### A target maximum gap near the Fermi level among point defects in crystals that contain aluminium

We look among 10 point defects in crystals that contain aluminium for one whose maximum gap near the Fermi level is 0.7 eV, to within 0.1 eV. Each candidate is calculated separately with PBEsol in GPAW 26.7.0.

Earlier calculations give the distance to the site's neighbours for each candidate, as follows.

| candidate | crystal structure | defect | mean distance to neighbours (Å) |
|---|---|---|---|
| AlInCu2O4 | C2/m | 25% Cl | 2.64 |
| YAlO3 | R-3c | 25% Cd | 2.19 |
| AlAs | wurtzite | 5.56% Ge | 2.52 |
| LaYAl2O6 | R32 | Pb-doped, cell of 40 atoms | 2.22 |
| Al3As2P | P3m1 | 3.7% Sn | 2.58 |
| AlGa3Sb2As2 | P-4m2 | 8.33% Zn | 2.46 |
| Al5AsP4 | I-4m2 | S-doped, cell of 30 atoms | 2.43 |
| Al3BAs4 | Amm2 | Zn-doped, cell of 32 atoms | 2.49 |
| Al4C3 | R-3m | Mg-doped, cell of 28 atoms | 2.23 |
| Al2AsP | R3m | Se-doped, cell of 52 atoms | 2.52 |

Earlier results on point defects in crystals that contain aluminium link the two properties. Where the distance to the site's neighbours is larger, the maximum gap near the Fermi level is mostly smaller, and this guides which candidate to try.

First candidate: S-doped Al5AsP4. Its maximum gap near the Fermi level comes out at 1.4 eV. Too high. So next a crystal with a larger distance to the site's neighbours: AlAs with 5.56% Ge, whose distance to the site's neighbours is 2.52 Å. It gives 0.8 eV. That fits, so the search stops with this crystal after two runs.